### Reaching a chosen density in Ba2ZrTiO6 (P4/mmm) by adjusting biaxial strain in the (001) plane

Our aim is to tune the biaxial strain in the (001) plane until the density of Ba2ZrTiO6 (P4/mmm) equals 5.894 g/cm³ within 0.010 g/cm³, with every step computed using MACE-MPA-0+D3(BJ) in MACE 0.3.16. The settings available for the runs are limited to -1, 0, +1 and +2 %.

A first calculation at +1 % returns 5.972 g/cm³. The result up to this point is too high. It is known that stretching a crystal usually lowers its density, so the setting has to be shifted accordingly, and with +2 % the calculation gives 5.891 g/cm³. With this result inside the tolerance, the search stops, having taken two runs in total. An interpolation between the runs places the setting for exactly 5.894 g/cm³ at about +1.96 %.